Among 12 crystals of two elements, we look for one whose elastic constant C44 comes to 199.6 GPa, with a tolerance of 4.0 GPa. We compute the elastic constant C44 candidate by candidate, using PET-OMat-S+D3(BJ) in UPET 0.3.1.

The following table shows the volume per atom of the candidates, which earlier calculations provide.

```
candidate	volume per atom (Å³)
Bi2Se3 (R-3m)	28.350
In2O3 (P-3m1)	12.639
MgCl2 (R-3m)	22.048
InTe (R3m)	35.228
AsF5 (I4/m)	13.666
GeO2 (P4_12_12)	14.589
BaSe (rock salt)	36.077
SrH2 (fluorite)	16.297
VCl2 (CdI2 type)	20.847
AlN (wurtzite)	10.403
CaTe2 (Pa-3)	34.705
CO2 (P4_12_12)	7.672
```

For crystals of two elements, earlier results link a larger volume per atom to a lower elastic constant C44 in most cases, and this guides the choice.

We start with CaTe2, whose elastic constant C44 comes out at 8.3 GPa. To raise the result, we look for a crystal with a smaller volume per atom. CO2, at 7.672 Å³, gives 196.9 GPa. We reach the target with CO2, which gives 196.9 GPa, after two runs in total.